### Searching crystals of space group P-4m2 for a target effective hole mass

I ask which of 13 crystals of space group P-4m2 has an effective hole mass of 0.81 mₑ, within 0.05 mₑ, and calculate the effective hole mass one candidate at a time with r2SCAN in the unnamed plane-wave code.

I start from the minimum direct gap values of the candidates, known from earlier calculations and collected in the following table.

| candidate | minimum direct gap (eV) |
|---|---|
| CuInS2 | 0.324 |
| ScTaO4 | 3.422 |
| Si3Ge4Sn | 0.491 |
| Al3CuP2Se2 | 1.214 |
| Al2GaInN4 | 2.187 |
| YTaO4 | 3.312 |
| Al3GaIn2P6 | 1.964 |
| LaTaO4 | 3.114 |
| Al2GaInP4 | 1.996 |
| Cd2TeSe | 0.925 |
| Zr2HfTiSe8 | 0.327 |
| Al3CuP2S2 | 1.520 |
| Ga3CuP2S2 | 1.067 |

Earlier results for crystals of space group P-4m2 show that those with a larger minimum direct gap mostly have a larger effective hole mass. I use this trend to guide the choice of the next candidate.

I begin with Si3Ge4Sn and find an effective hole mass of 0.13 mₑ.

The result falls short of the target. I therefore choose Al3CuP2Se2, whose minimum direct gap is larger at 1.214 eV, and obtain 0.67 mₑ.

The last two results, joined by a straight line, place the target at a minimum direct gap of roughly 1.401 eV. I take Al3CuP2S2, whose minimum direct gap of 1.520 eV is closest, and obtain 0.82 mₑ.

This crystal is the one sought, as its value is close enough to 0.81 mₑ to meet the tolerance.